## Search over biaxial strain in the (100) plane for a prescribed density in AlGa2InP4 (Amm2)

Target: a density of 3.963 g/cm³ (tolerance 0.008 g/cm³) for AlGa2InP4 (Amm2), adjusted through the biaxial strain in the (100) plane. Method: PBEsol, ABINIT 10.8.3. Within this data set, the setting takes the values -3, -2, -1 and 0 % only.

A first run was made at 0 %. It gives 3.912 g/cm³. The result is too low. The side of the next step is fixed by the fact that stretching a crystal usually lowers its density, and the run at -1 % gave 3.965 g/cm³. This is within the tolerance, and the search ends after two runs.